# Picking one of the crystals of space group I-4 by its Debye temperature

Among 9 crystals of space group I-4, which one reaches a Debye temperature of 280 K, within 5 K? We calculate the Debye temperature with PBEsol in CP2K, candidate by candidate. The candidates and their known mean atomic mass:

```
candidate    mean atomic mass (u)
WMoPb2O8                    68.52
Al2CuAuS4                   55.34
Li2AlInTe4                  83.26
LiCuHgPbTe4                123.58
LiZnPTe4                    87.67
AlGaAg2Te4                 102.86
LiZnPSe4                    59.88
AlGa4As5                    68.05
CdCuAgSiS4                  55.02
```

Earlier results on crystals of space group I-4 help here. Where the mean atomic mass is higher, the Debye temperature is mostly lower. The next candidate is chosen on this basis.

1. First candidate: LiCuHgPbTe4, with a Debye temperature of 146 K.
2. Too low. The next choice is Li2AlInTe4, whose mean atomic mass is lower, at 83.26 u. Its result is 168 K.
3. The last result is too low. So the next candidate has a lower mean atomic mass: CdCuAgSiS4, at 55.02 u. It gives 282 K.

The target was 280 K. This crystal meets it, so the search stops here.